**Search for a target density among crystals that contain sulfur**

The density of 16 crystals that contain sulfur is calculated one candidate after another with PET-OMAD-S in UPET 0.3.1, until one is within 0.10 g/cm³ of 6.02 g/cm³. The mean atomic mass of each candidate is already known and is listed below.

| candidate | structure | mean atomic mass (u) |
|---|---|---|
| BaCuSF | P4/nmm | 63.0 |
| ScSbTe2S | Cm | 90.8 |
| Li4Cd2GeSnS8 | Pm | 43.8 |
| CdS | R3m | 72.2 |
| CsLiS | P6_3/mmc | 57.3 |
| Al2Ag2Se3S | C2 | 67.3 |
| Zn3PbTeSe2S | Pm | 90.1 |
| MgHg2S3 | I-4m2 | 86.9 |
| In4Te2SeS | Cm | 103.2 |
| Cu2GeS3 | Cc | 49.3 |
| Cd4TeSeS2 | I-42m | 90.0 |
| Cs4SnS4 | P-43m | 86.5 |
| Ga2Tl2TeSe2S | Fmm2 | 108.2 |
| Ge4SnTe2S3 | R3m | 76.1 |
| Bi4S3 | R-3m | 133.2 |
| Zn2SeS | R3m | 60.4 |

The choice was guided by earlier results for crystals that contain sulfur, in which a higher mean atomic mass mostly comes with a higher density.

1. The first calculation is for ScSbTe2S and gives 5.45 g/cm³.
2. Because the result is too low, In4Te2SeS is calculated next, as its mean atomic mass of 103.2 u is higher. It gives 6.08 g/cm³.

This crystal is therefore the one that was looked for.